The aim was to find which of 11 crystals of space group Pm-3m had a density of states near the Fermi level of 0.511 states/eV per atom, within 0.020 states/eV per atom. The density of states near the Fermi level was calculated for one candidate at a time with rSCAN in GPAW.

Known values of the mean atomic mass for the candidates were as follows:

```
candidate,mean atomic mass (u)
YGa6,72
Sn,119
LaB6,29
Sb,122
YB6,22
S,32
Te,128
In,115
YC6,23
Se,79
As,75
```

For crystals of space group Pm-3m, a higher mean atomic mass had mostly gone with a higher density of states near the Fermi level in earlier results, and this was used to decide which candidate to try.

Sn came first and gave a density of states near the Fermi level of 0.550 states/eV per atom.

Too high, so the search moved to a lower mean atomic mass, choosing In at 115 u. It gave 0.517 states/eV per atom.

This one fell within the tolerance and was taken as the result of the search for 0.511 states/eV per atom.